This example searches among 12 crystals of two elements. The goal is a mean nearest-neighbour distance of 2.6679 Å, within 0.0300 Å. Each run calculates one candidate with revPBE in GPAW 26.7.0. The mean atomic mass of each candidate is already known. It is listed below.

| candidate | mean atomic mass (u) |
|---|---|
| LuPd3 (Cu3Au type) | 124 |
| Si3Sn (P-3m1) | 51 |
| MoSi2 (I4/mmm) | 51 |
| WC (NiAs type) | 98 |
| GePb (zinc blende) | 140 |
| HfSe2 (P4_2/nmc) | 112 |
| HfO2 (P4_2/nmc) | 70 |
| W2Ge (I4/mmm) | 147 |
| AlNi (R-3m) | 43 |
| TaN (WC type) | 97 |
| TiSi (Cmmm) | 38 |
| InPt3 (Cu3Au type) | 175 |

What do earlier results tell us? For crystals of two elements, the mean nearest-neighbour distance is mostly larger when the mean atomic mass is higher. We pick candidates with this in mind. The first candidate is Si3Sn. Its mean nearest-neighbour distance comes out as 2.4487 Å. This is too low. So we pick a crystal with a higher mean atomic mass: TaN, with 97 u. It gives 2.2448 Å. The value for TaN went away from the target. The mean atomic mass is clearly not the only factor. The search continues. We are too low. A crystal with a higher mean atomic mass should help. W2Ge has 147 u and gives 2.7407 Å. By a linear estimate, the target needs a mean atomic mass of about 140 u. The nearest crystal left is GePb, with 140 u. Its value is 2.8075 Å. For GePb the value moved the wrong way. The rule of thumb fails here. The mean atomic mass alone does not decide the result. We continue. We are too high. A crystal with a lower mean atomic mass should help. HfSe2 has 112 u and gives 2.6870 Å. So this is the crystal we wanted. The search took five runs.